Which of the crystals that contain manganese has the wanted volume per atom

Using PBE in VASP, we calculate the volume per atom of 12 crystals that contain manganese one at a time until one lies within 0.7 Å³ of 16.0 Å³.

Each candidate's mean atomic mass is already available. The table lists it.

| candidate | structure | mean atomic mass (u) |
|---|---|---|
| MnZn2Te3 | Imm2 | 94.75 |
| TmMn6S8 | P1 | 50.34 |
| Sm4Mn3Sb8 | I-42m | 116.02 |
| MnCoSi11Ge | P2_1 | 35.39 |
| MnSe2O6 | P2_1/c | 34.32 |
| MnRu | CsCl type | 78.00 |
| Y3MnB7 | Cmcm | 36.12 |
| Hf9Mn6In14Co | Fm-3m | 120.08 |
| Mn3Fe5Pt2 | R-3m | 83.42 |
| Ca5MnAl4Ge5 | P3m1 | 48.43 |
| MgMnO2 | R3m | 27.81 |
| MnCrTe2 | R3m | 90.53 |

The search is guided by earlier results for crystals that contain manganese: where the mean atomic mass is higher, the volume per atom is mostly larger too. The search begins with MnSe2O6, which gives 14.6 Å³. This is too low, so the next candidate has a higher mean atomic mass: MnCoSi11Ge, with 35.39 u. It gives 15.1 Å³. The value is too low. Y3MnB7, with a higher mean atomic mass of 36.12 u, comes next and gives 11.4 Å³. Against expectation, Y3MnB7 moved the result away from the target. The mean atomic mass alone does not decide, and the search continues. We need a higher value and therefore a higher mean atomic mass. The next candidate, TmMn6S8 (50.34 u), yields 15.8 Å³. This is the crystal the search was looking for.